Ru2SnPb3O9 (P4/mmm): finding the biaxial strain in the (110) plane that gives a chosen mean nearest-neighbour distance

For Ru2SnPb3O9 (P4/mmm) I wanted the biaxial strain in the (110) plane at which the mean nearest-neighbour distance reaches 2.143 Å, within 0.001 Å. I searched for it with PBEsol calculations in VASP 6.6.1. The settings are limited to 0, +0.5, +1 and +1.5 %, so any run has to use one of them.

The first run, at 0 %, gave 2.132 Å. The current value is too low. Stretching a crystal usually moves its atoms apart, so I chose +0.5 % as the next setting. It gave 2.136 Å. A linear estimate from the last two runs points to about +1.37 %. I used +1.5 %, the closest available setting, and it gave 2.143 Å. Since this lies within the tolerance, no further runs were needed. The search took three runs in total.